The target is a mean nearest-neighbour distance of 1.80 Å, within 0.04 Å. The candidates are 12 crystals of space group P-4m2. Each is calculated in turn with SCAN in VASP.

The following table shows the mean atomic mass for each candidate. These values are known in advance.

| candidate | mean atomic mass (u) |
|---|---|
| In2SbN | 91.35 |
| MoSiC2 | 37.01 |
| HfTiO4 | 48.39 |
| AlBN2 | 16.45 |
| SnC3 | 38.69 |
| Cd2TeSe | 107.85 |
| Zn2SeS | 60.45 |
| Al3GaSb4 | 79.71 |
| GaInP2 | 61.62 |
| SiSnC2 | 42.70 |
| B2AsN | 27.64 |
| VWC2 | 64.70 |

Earlier results for crystals of space group P-4m2 show a pattern. Those with a higher mean atomic mass mostly have a larger mean nearest-neighbour distance. This guides the choice. The search begins with Zn2SeS. It gives 2.37 Å. The result lies above the target. So we move to a lower mean atomic mass. AlBN2, with 16.45 u, gives 1.69 Å. The last two results define a straight line. It reaches the target at a mean atomic mass of roughly 23.57 u. The nearest candidate left is B2AsN, at 27.64 u, which gives 1.78 Å. The result meets 1.80 Å. So this crystal is the answer.